For CoNiPt2Si4 (Pm), I searched for the biaxial strain in the (010) plane that sets its mean nearest-neighbour distance to 2.3102 Å, within 0.0006 Å, using r2SCAN in VASP. I could only run the calculations at -3, -2, -1 and 0 %, so the answer has to come from those settings.

I started at 0 % and got 2.3186 Å. So far the value was too high. It is well established that stretching a crystal usually moves its atoms apart, so the next setting to try was -2 %, and it gave 2.3098 Å. That result lies within the tolerance, so two runs were all it took.